TiS (WC type): setting the minimum optical phonon frequency by strain along [0001] under uniaxial stress

The aim is to find the strain along [0001] under uniaxial stress at which the minimum optical phonon frequency of TiS (WC type) reaches 346.81 cm⁻¹, to within 2.00 cm⁻¹. Calculations with PBEsol in SIESTA are used for this. The available settings are limited to -2, -1, 0, +1 and +2 %.

First run: 355.27 cm⁻¹ at -2 %. The first run used a setting at one end of the available range, and its value was too high. Only settings on one side therefore remain, and the next is -1 %, which gives 346.10 cm⁻¹. The result is close enough to the target, and no further runs are needed. Between the runs, exactly 346.81 cm⁻¹ corresponds to about -1.08 % by interpolation.